Which of 11 crystals of space group I-42d that contain oxygen has a minimum direct gap of 8.64 eV within 0.30 eV? The minimum direct gap is calculated with r2SCAN in VASP, one candidate at a time. The mean nearest-neighbour distance of each candidate, known from earlier calculations, is listed below.

| candidate | mean nearest-neighbour distance (Å) |
|---|---|
| SrGeH2O4 | 1.45 |
| NaInO2 | 2.13 |
| NaBO2 | 1.69 |
| LiBO2 | 1.60 |
| Mg2SiO4 | 1.73 |
| Cd2GeO4 | 1.90 |
| AgBO2 | 1.73 |
| CO2 | 1.39 |
| Cd2SiO4 | 1.80 |
| MgCdO2 | 2.03 |
| MgZnO2 | 1.97 |

Earlier results for crystals of space group I-42d that contain oxygen show that those with a larger mean nearest-neighbour distance mostly have a smaller minimum direct gap, which guides the choice.

NaBO2 comes first and gives 7.33 eV. The value falls short of the target, so LiBO2, with a smaller mean nearest-neighbour distance of 1.60 Å, comes next and gives 8.20 eV. Since the result is too low, we turn to a smaller mean nearest-neighbour distance and take SrGeH2O4 (1.45 Å). It gives 4.99 eV. Contrary to the rule of thumb, the result moved away from the target with SrGeH2O4. Factors other than the mean nearest-neighbour distance play a role, and we go on. Being too low, the result calls for a smaller mean nearest-neighbour distance. CO2, with 1.39 Å, gives 8.84 eV. This result is within tolerance of the target, so this is the crystal sought.